## Ionisation energy among films with (11-20) faces

Among 10 films with (11-20) faces, one is sought whose ionisation energy equals 5.557 eV to within 0.050 eV. Candidates are calculated in turn with PBEsol+D3(BJ), using SIESTA. These calculations start from structures that had been relaxed with PBEsol.

Listed below is the band gap of each candidate, as found in earlier calculations.

\begin{tabular}{lrrr}
\hline
candidate & crystal structure & film & band gap (eV) \\
\hline
In5Sb3AsP(11-20) & R3m & 6.7 Å & 0.3 \\
Ga2AsP(11-20) & R3m & 7.8 Å & 1.1 \\
AlIn4As5(11-20) & R3m & 8.5 Å & 1.1 \\
KSr2AsI2(11-20) & P-6m2 & 6.7 Å & 0.3 \\
Al2GaIn2As5(11-20) & R3m & 8.3 Å & 1.1 \\
Zn4HgS5(11-20) & R3m & 7.7 Å & 2.1 \\
ZnCdTe2(11-20) & R3m & 6.6 Å & 1.7 \\
AlGaO3(11-20) & R3c & 7.3 Å & 2.2 \\
ZnSiCS(11-20) & R3m & 8.2 Å & 0.7 \\
In5As2P3(11-20) & R3m & 6.3 Å & 0.5 \\
\hline
\end{tabular}

The choice follows a trend seen in earlier results for films with (11-20) faces, in which a larger band gap mostly goes with a higher ionisation energy.

Ga2AsP(11-20) is calculated first and gives 5.065 eV.

Since the value is too low, ZnCdTe2(11-20) is calculated next, its band gap (1.7 eV) being larger. The result is 5.274 eV.

The last two results, joined by a straight line, suggest a band gap of about 2.5 eV. Among the candidates not yet calculated, AlGaO3(11-20) (2.2 eV) is closest. It gives 7.048 eV.

A straight line through the preceding two results points to a band gap of about 1.8 eV. The candidate nearest this value is Zn4HgS5(11-20) (2.1 eV), for which 6.020 eV is obtained.

The search ends without a match. From the results so far and the rule that guided the search, the wanted crystal should have a band gap between 1.7 eV and 2.1 eV. None of the untried candidates falls in that range. The closest result was that of ZnCdTe2(11-20), at 5.274 eV.